The task is to find, among 9 crystals that contain chlorine, one with an effective electron mass of 0.39 mₑ, within 0.01 mₑ. Candidates are calculated one by one with r2SCAN in VASP.

Earlier calculations give the minimum direct gap of each candidate:

\begin{tabular}{lr}
\hline
candidate & minimum direct gap (eV) \\
\hline
LiScAg2Cl6 (Fm-3m) & 2.3 \\
Cs2Sr2BrCl5 (I4/mmm) & 5.4 \\
Cs2SiCl2F4 (I4/mmm) & 6.2 \\
KTlCl2 (P-3m1) & 4.2 \\
Rb2LiLuCl6 (R-3m) & 5.9 \\
CsRbIn2Cl6 (F-43m) & 2.3 \\
NaBCl4 (Cmcm) & 6.6 \\
Li6NCl3 (P-3m1) & 2.8 \\
CsTlICl (P4mm) & 3.1 \\
\hline
\end{tabular}

Earlier results for crystals that contain chlorine show a trend. Those with a larger minimum direct gap mostly have a larger effective electron mass. This guides the choice.

The search begins with NaBCl4, whose effective electron mass is 0.47 mₑ.

Since the result is too high, the next candidate has a smaller minimum direct gap. This is Rb2LiLuCl6, with 5.9 eV. Its result: 1.07 mₑ.

With Rb2LiLuCl6 the result got worse, not better. So the minimum direct gap is not the whole story. The search continues. Since the result is too high, the next candidate has a smaller minimum direct gap. This is LiScAg2Cl6, with 2.3 eV. Its result: 0.39 mₑ.

This crystal matches the target 0.39 mₑ. The search stops after three runs.